For CdI2 (P-3m1), I searched for the number of layers that sets its minimum direct gap to 2.662 eV, within 0.020 eV, using PBE in FLEUR MaX-R8.1. The structures themselves come from an earlier relaxation with PBE+D3(BJ). The settings available to me were limited to 1, 2, 3 and 4 layers.

I started at 3 layers and got 2.378 eV. Since the value is too low and one run cannot show the direction, I added a run at 2 layers. It gives 2.510 eV.

Right direction, not far enough. The next run, at 1 layer, gives 2.670 eV. Since this is within the tolerance, there was no need for another run.